## Finding the biaxial strain in the (100) plane that gives SnSiO4 (Cmmm) a chosen minimum direct gap

Which biaxial strain in the (100) plane gives SnSiO4 (Cmmm) a minimum direct gap of 2.99 eV, within 0.05 eV? To find out, we calculate the minimum direct gap with SCAN in GPAW at several settings. We did not relax the structures with the same method: that step had already been done with PBEsol. The choice is restricted to -4.5, -3, -1.5 and 0 %, since these are the only settings at which a run can be made.

The search opens with a run at 0 %, which gives 2.86 eV. An extreme setting was used first, and it produced a value below what we want. The search can only go one way from there. The next run, with -3 %, gives 3.35 eV. A linear estimate from the last two runs puts the target near -0.8 %. The nearest setting we can use is -1.5 %, and it gives 3.11 eV. Linear interpolation between -1.5 % and 0 % suggests the target of 2.99 eV would be reached at about -0.8 %, but that is not one of the available settings. Neither -1.5 % nor 0 % lands within the tolerance. The closer one is -1.5 %, which gives 3.11 eV.